Strain along [010] under uniaxial stress as a handle on the band gap of Mg3Zn2S5 (Immm)

In this exercise, the strain along [010] under uniaxial stress is varied until the band gap of Mg3Zn2S5 (Immm) lies within 0.01 eV of 2.53 eV. The band gap is calculated with mBJ in VASP. The crystal structures were relaxed beforehand with PBEsol, a different method from the one used for these values. The settings that can be run are -3, -2, -1 and 0 %, and nothing in between.

The search begins at 0 %, which gives 2.68 eV. Since the starting setting was an extreme one and its result came out too high, the search can only move in one direction. Trying -1 % gives 2.65 eV. The last step went the right way but not far enough, so the next run is at -3 %. It gives 2.52 eV. The target of 2.53 eV is now met within the tolerance, and the search is complete.